## Search among crystals that contain scandium for a target density

Using PBE in VASP, we searched among 9 crystals that contain scandium for one whose density is 5.20 g/cm³, allowing a deviation of 0.09 g/cm³, and calculated the candidates one by one. Below, each candidate appears with its mean atomic mass, which was available from the outset.

```
candidate   structure  mean atomic mass (u)
ScAgSe2          R-3m                    78
LaYSc2O6         P3m1                    41
Sc2GaBBi4        P3m1                   126
YSc3O6             R3                    32
Y2Sc2AlN5         R3m                    36
Sc2NbPbO6         R32                    49
YSc3Al2N6        Pmm2                    30
KScBr4           Cmmm                    67
Sc2AlIn3N6       Fmmm                    45
```

Among crystals that contain scandium, a higher mean atomic mass has generally gone together with a higher density in earlier results, so the search was steered accordingly. A first calculation, for YSc3Al2N6, yielded a density of 4.47 g/cm³. That was lower than wanted, so the search continued with Sc2NbPbO6, which has a higher mean atomic mass at 49 u. Its result was 6.06 g/cm³. Drawing a straight line through the two most recent results points to a mean atomic mass of roughly 39 u. Among the candidates left, LaYSc2O6 lies closest, at 41 u, and its calculation returned 5.14 g/cm³. The search therefore stopped with this crystal as the one being looked for.